### Finding the share of P replaced by N that gives InP (zinc blende) a chosen Debye temperature

In this example, the question is at which share of P replaced by N the Debye temperature of InP (zinc blende) reaches 329 K, within 4 K. To answer it, we run calculations with PBE in the unnamed code. Before you choose, check which settings are available. The calculations exist only for 0, 25, 50, 75 and 100 %.

Starting at 50 %, the result is 309 K. The value is too low. To learn which way to move, we need a second point, so we run at 100 % and get 368 K. A straight line through the last two runs reaches the target at about 67 %. The nearest available setting is 75 %, which gives 331 K. That is within the tolerance of the target, so the search is finished.